We look for the thickness of a film with (11-20) faces at which MoP (WC type) has a mean nearest-neighbour distance of 2.393 Å (to within 0.001 Å), using PBEsol in GPAW 26.7.0. Runs can be performed at 6.4, 8, 9.6 and 11.2 Å, but not at any intermediate setting.

A first run at 11.2 Å gives 2.409 Å. The first run used an end setting of the range and gave a value that is too high, so only settings on one side remain. We therefore continue with 8 Å, which gives 2.401 Å.

We moved in the right direction but fell short, and try 6.4 Å next. It gives 2.393 Å. That result meets the target of 2.393 Å within the tolerance, and we stop after three runs.